Control of the volume per atom of InAs (zinc blende) by share of In replaced by Ga

The aim was to find the share of In replaced by Ga that brings the volume per atom of InAs (zinc blende) to 23.14 Å³, within 0.30 Å³. The calculations used PBEsol in GPAW 26.7.0. No setting other than 0, 25, 50, 75 and 100 % is accessible to the calculations.

We started at 75 % and obtained 24.22 Å³.

The result exceeded the target. A second run at 100 % was needed to see which way to move, and it gave 23.02 Å³. This lies within the tolerance of the target value. No further runs are needed.